Which of 10 sheets that contain bismuth has an ionisation energy of 5.901 eV, within 0.050 eV? To answer this, the ionisation energy was calculated for one candidate at a time with PBE+D3(BJ) in GPAW. For reference, the table below lists the band gap of all candidates, taken from earlier calculations.

```
candidate                              form  band gap (eV)
Bi4Te2Se3S                         2 layers           0.40
Al2Cu2Bi2S3Cl8                 single layer           1.37
Bi5SbTe9                           2 layers           0.51
BiSbS2I2                       single layer           1.76
Bi2S3           parallel, S over a deeper S           0.78
Bi2Sb4Te3Se6                       2 layers           0.49
LiBiCl4                        single layer           2.89
BiAsTe2Se                      single layer           0.76
Ta2GaBiSe8                         2 layers           0.57
Bi4AsTe4Cl                     single layer           0.28
```

Since, for sheets that contain bismuth, a larger band gap has mostly been found together with a higher ionisation energy, this trend served as a guide for the choice.

Calculation starts with Bi4Te2Se3S, which gives 5.236 eV. Below target. Next is Al2Cu2Bi2S3Cl8, chosen for its larger band gap (1.37 eV), with the result 6.191 eV. Joining the last two results by a straight line gives an estimated band gap of about 1.08 eV, and Bi2S3, with 0.78 eV, is the closest candidate left. Its result is 5.889 eV. Thus Bi2S3 is the crystal sought, with 5.889 eV, found in three runs.